### Selection of a crystal by ionisation energy from films with (100) faces that contain antimony

Which of 15 films with (100) faces that contain antimony has an ionisation energy of 5.068 eV, within 0.080 eV? To answer this, r2SCAN calculations in VASP were run for one candidate at a time.

The mean nearest-neighbour distance of each candidate was known from earlier calculations and is listed below.

```
candidate         crystal structure    film  mean nearest-neighbour distance (Å)
NaZnSb(100)                  P4/nmm   8.8 Å                                 2.82
KCdSb(100)                   P4/nmm  19.2 Å                                 3.13
LaZnSbO(100)                 P4/nmm   4.2 Å                                 2.42
BSbO4(100)                      I-4   4.8 Å                                 1.50
BaCdSbF(100)                 P4/nmm   9.1 Å                                 2.70
Al2InSbAs2(100)                Imm2   6.3 Å                                 2.52
AlGa2Sb2As(100)                Imm2   4.3 Å                                 2.51
Ga3In2SbAs4(100)              I-4m2   8.4 Å                                 2.52
Al2InSb3(100)                  Imm2   6.7 Å                                 2.69
In3SbAsP(100)                  Imm2   4.4 Å                                 2.58
Al2GaSb2As(100)                Imm2  10.7 Å                                 2.52
AlGa4Sb5(100)                  Imm2   6.6 Å                                 2.65
Al4InSb4P(100)                  I-4  19.2 Å                                 2.57
AlIn2Sb3(100)                 I-4m2   9.1 Å                                 2.75
Al4GaSb5(100)                  Imm2   4.4 Å                                 2.61
```

For films with (100) faces that contain antimony, earlier results indicated that the ionisation energy was mostly lower when the mean nearest-neighbour distance was larger. Candidates were picked on that basis.

The search began with Al4GaSb5(100), which gave 5.319 eV. The result lay above the target. The next candidate, Al2InSb3(100), had a larger mean nearest-neighbour distance (2.69 Å) and gave 5.045 eV. The match was found here, after two runs.